The question is at which biaxial strain in the (0001) plane the maximum atomic spin moment of HfTaVSe6 (P3m1) comes to 1.059 μB, within 0.010 μB. The runs use PBE+D3(BJ) in VASP. The choice of setting is limited to -1.5, 0, +1.5 and +3 %.

The first run, at 0 %, gives 1.205 μB. This is too high. The direction is not yet known, so a second run is made at -1.5 %. It gives 1.063 μB. This lies within the tolerance. The search is complete after two runs.